# Finding a given minimum direct gap among crystals that contain phosphorus

A minimum direct gap of 1.781 eV, within 0.100 eV, is sought among 12 crystals that contain phosphorus. The minimum direct gap of each candidate is obtained separately from an HSE06@PBE calculation in GPAW. All structures were first relaxed with r2SCAN, and the properties were then calculated on those geometries.

For each candidate, the table gives the mean atomic mass, which is known in advance.

```json
[
  {"candidate": "Al2In2As3P (Pm)", "mean atomic mass (u)": 67},
  {"candidate": "Na3PN2O6 (Imm2)", "mean atomic mass (u)": 19},
  {"candidate": "Al3InAs2P2 (Pm)", "mean atomic mass (u)": 51},
  {"candidate": "AlGa2AsP2 (C222_1)", "mean atomic mass (u)": 51},
  {"candidate": "Al2SbP (P3m1)", "mean atomic mass (u)": 52},
  {"candidate": "Na6AsPO8 (P23)", "mean atomic mass (u)": 23},
  {"candidate": "PdP2 (C2/c)", "mean atomic mass (u)": 56},
  {"candidate": "AlGa2As2P (P3m1)", "mean atomic mass (u)": 58},
  {"candidate": "CdP4 (P4_12_12)", "mean atomic mass (u)": 47},
  {"candidate": "InPS4 (I-4)", "mean atomic mass (u)": 46},
  {"candidate": "AlGaAsP (P3m1)", "mean atomic mass (u)": 51},
  {"candidate": "Ga6As5P (Cm)", "mean atomic mass (u)": 69}
]
```

Among crystals that contain phosphorus, a higher mean atomic mass has generally gone together with a smaller minimum direct gap in earlier results, which helps to decide which candidate to try.

The calculation for InPS4, the first candidate, yields a minimum direct gap of 3.569 eV.

As the result is too high, the search moves to a higher mean atomic mass and takes Al2In2As3P (67 u), which comes out at 1.469 eV.

As the result is too low, the search moves to a lower mean atomic mass and takes PdP2 (56 u), which comes out at 1.545 eV.

The value is too low, which points to a lower mean atomic mass. The next choice, Al2SbP at 52 u, yields 0.927 eV.

For Al2SbP the result departed from the target against expectation, showing that the mean atomic mass is only part of the picture. The search carries on from here. Since the result lies below the target, the next candidate should have a lower mean atomic mass. The crystal CdP4, with 47 u, gives 1.726 eV.

The result lies within the allowed deviation from the target, and this crystal ends the search.